At which pressure does the volume per atom of CdPbTeSe (R3m) come to 26.593 Å³, within 0.200 Å³? We determine this with PBE in VASP. The available settings are 0, 2, 4, 6 and 8 GPa, and no others.

We start at 0 GPa and obtain 29.260 Å³. The current result is too high. It is known that pressure lowers the volume per atom. The search accordingly steps to 2 GPa, where the value becomes 28.157 Å³. A linear estimate from the last two runs places the target near 4.8 GPa. We run at 4 GPa, the closest setting available, and obtain 27.250 Å³. The last two runs, joined by a straight line, point to about 5.4 GPa. At 6 GPa, the nearest available setting, the result is 26.480 Å³. With this value inside the tolerance, no further run is needed.